The mean nearest-neighbour distance of crystals that contain barium: a screening for a specified value

The question is which of 15 crystals that contain barium has a mean nearest-neighbour distance of 2.021 Å, within 0.060 Å. The mean nearest-neighbour distance is calculated for one candidate at a time with PBEsol in VASP 6.6.1.

Values of mean atomic mass, already available for each candidate, are as follows.

```
candidate,structure,mean atomic mass (u)
BaMgAg2P2O8,P-3m1,40.5
BaInPt,P-6m2,149.1
BaGe2SnO7,Imma,46.7
Ba2Zr2Ni3O8,I4/mmm,50.7
BaSnPb2O6,P4/mmm,76.6
Ba4Bi3,I-43d,168.0
Ba2VGaO6,Fm-3m,49.1
BaFe2S4,P6_322,53.9
BaCaSn2O6,Pmm2,51.1
Ba2NbFeO6,I4/mmm,51.9
Ba2LaAsO6,Fm-3m,58.4
BaCaLi2H6,Fm-3m,19.7
BaNbPt4,F-43m,168.4
Ba2Bi,I4/mmm,161.2
Ba2CoNiTe4,P4mm,112.8
```

Among crystals that contain barium, earlier results indicate that a higher mean atomic mass mostly goes with a larger mean nearest-neighbour distance. The search uses this as a guide.

1. The first candidate is BaSnPb2O6, with a calculated mean nearest-neighbour distance of 2.299 Å.
2. The result lies above the target. Moving to a lower mean atomic mass, the next candidate is Ba2Zr2Ni3O8 (50.7 u), which gives 2.093 Å.
3. On a linear estimate from the last two results, the target corresponds to a mean atomic mass of about 41.6 u. The nearest remaining candidate is BaMgAg2P2O8, with 40.5 u. It gives 1.791 Å.
4. The straight line defined by the two most recent results reaches the target at a mean atomic mass near 48.3 u. Accordingly, Ba2VGaO6 is calculated next, its mean atomic mass of 49.1 u being the closest among those left. The result is 2.095 Å.
5. Because the result lies above the target, the choice falls on a crystal with a lower mean atomic mass, namely BaGe2SnO7 (46.7 u). The calculated value is 1.979 Å.

This lies within the tolerance, and the crystal is accordingly the one being looked for.